### Strain along [111] under uniaxial stress as a means of setting the mean nearest-neighbour distance of Ge (diamond)

The question taken up next concerns Ge (diamond): which strain along [111] under uniaxial stress gives it a mean nearest-neighbour distance of 2.487 Å, to within 0.001 Å? It is settled by calculations with PBE in GPAW. Calculations are available at -1.6, -0.8, 0, +0.8 and +1.6 % and at no other settings.

We begin at 0 %, where the calculation yields 2.498 Å. So far the result is too high. It is known that stretching a crystal usually moves its atoms apart, and this points the search toward -1.6 %. The value there is 2.476 Å. The linear estimate from the last two runs is about -0.80 %, and the nearest available setting, -0.8 %, yields 2.487 Å. This lies within the tolerance of the target, and the search ends after three runs.

Each of the runs discussed so far appears in the table that follows, arranged in order of execution.

| strain (%) | mean nearest-neighbour distance (Å) |
|---|---|
| 0 | 2.498 |
| -1.6 | 2.476 |
| -0.8 | 2.487 |